## Search over biaxial strain in the (0001) plane for a set maximum zone-centre phonon frequency without LO shift in HgCdTe2 (P3m1)

Target: a maximum zone-centre phonon frequency without LO shift of 141.97 cm⁻¹ for HgCdTe2 (P3m1), within 0.40 cm⁻¹. The setting varied is biaxial strain in the (0001) plane, and each run uses PET-OMat-S+D3(BJ) in UPET. Runs can be performed only at -2, -1, 0, +1 and +2 %.

The search starts at −2 %, which gives 148.55 cm⁻¹. The search began at one end of the range, where the value came out too high. Moving to the only side left, 0 % gives 144.14 cm⁻¹.

A linear estimate from the last two runs puts the target near +1.0 %. The closest setting available, +1 %, gives 142.21 cm⁻¹. That is close enough to 141.97 cm⁻¹, and the search finishes here.

The table below gives every run, in chronological order.

| strain (%) | max. phonon at Γ, no LO shift (cm⁻¹) |
|---|---|
| −2 | 148.55 |
| 0 | 144.14 |
| 1 | 142.21 |